## Which of the films with (0001) faces has the electron affinity we need

Here is how I searched 13 films with (0001) faces for an electron affinity of 4.9 eV, to within 0.1 eV. Each candidate was calculated separately with PBEsol in the unnamed code.

The table below lists the band gap of each candidate, which I took from earlier calculations.

\begin{tabular}{lrrr}
\hline
candidate & crystal structure & film & band gap (eV) \\
\hline
Y2O3(0001) & P-3m1 & 5.8 Å & 3.910 \\
Sc2O3(0001) & P-3m1 & 16.6 Å & 3.698 \\
LiNbO3(0001) & R-3 & 18.9 Å & 3.986 \\
LaOF(0001) & R-3m & 6.7 Å & 4.207 \\
Si3As3N(0001) & P6\_3/m & 5.7 Å & 0.996 \\
Mg3P2(0001) & P-3m1 & 13.0 Å & 1.704 \\
Te(0001) & P3\_221 & 6.0 Å & 0.512 \\
Si3N4(0001) & P6\_3/m & 7.3 Å & 1.931 \\
GeO2(0001) & P3\_121 & 13.3 Å & 3.471 \\
MgNiO3(0001) & R-3 & 9.0 Å & 1.221 \\
La2O3(0001) & P-3m1 & 18.1 Å & 3.890 \\
SiGe(0001) & R-3m & 19.2 Å, H-capped & 0.703 \\
Ge(0001) & P6\_3/mmc & 6.6 Å, H-capped & 0.686 \\
\hline
\end{tabular}

The choice was guided by earlier results on films with (0001) faces: those with a larger band gap mostly have a smaller electron affinity.

The first crystal I calculated was LiNbO3(0001), which gave 2.8 eV. As the last result was too low, the search moved to a smaller band gap and took Mg3P2(0001) (1.704 eV), giving 2.2 eV. This didn't follow the rule: Mg3P2(0001) took me further from the target. Evidently band gap doesn't decide everything, so I continued. As the last result was too low, the search moved to a smaller band gap and took Te(0001) (0.512 eV), giving 4.9 eV. So this one fits, and I did not need to look further.